Which pressure gives the wanted mean nearest-neighbour distance for HfO2 (fluorite)

The mean nearest-neighbour distance of HfO2 (fluorite) should come to 2.163 Å, within 0.001 Å. The question is which pressure achieves this. Runs with PBEsol in GPAW 26.7.0 are used to find out. Settings are fixed in advance. They are 0, 3, 6 and 9 GPa, and runs are possible at these only.

The opening run uses 0 GPa. It yields 2.185 Å. The value so far is too high. It is known that pressure usually brings the atoms closer together. The next setting is therefore 3 GPa. It gives 2.177 Å. The last two runs suggest, on a straight line, a setting of about 8.3 GPa. The nearest available one is 9 GPa. At 9 GPa, the value is 2.163 Å. This lies within the tolerance. The search took three runs.